This search looks for the biaxial strain in the (10-10) plane that gives K3NaS2O8 (P-3m1) a maximum zone-centre phonon frequency without LO shift of 1164.6 cm⁻¹, within 0.7 cm⁻¹. All runs use PBEsol in VASP 6.6.1. The choice is limited to -1.2, 0, +1.2 and +2.4 %. Runs at other settings are not possible.

Run 1, at 0 %: 1159.4 cm⁻¹.

Below target. With one point the trend is unknown, so +2.4 % is tried next. Result: 1150.0 cm⁻¹.

A straight line through the last two runs reaches the target at about -1.3 %. The nearest available setting is -1.2 %. It gives 1164.8 cm⁻¹.

This is close enough. The search is complete after three runs.

Each run from the steps above is listed here. The order is the order of the runs.

```
strain (%),"max. phonon at Γ, no LO shift (cm⁻¹)"
0,1159.4
2.4,1150.0
-1.2,1164.8
```